To find the strain along [100] under uniaxial stress at which NaSr2CBr (P4mm) has a volume per atom of 30.911 Å³ (within 0.005 Å³), I ran a series of PBE calculations with VASP. We can run the calculation at -0.75, 0, +0.75 and +1.5 % and at no other setting.

The first run, at 0 %, gives 30.881 Å³.

The value so far is too low, and since stretching a crystal usually gives it more volume, the next setting to try is +1.5 %, which gives 30.914 Å³.

This is close enough to the target of 30.911 Å³, and the search ends after two runs.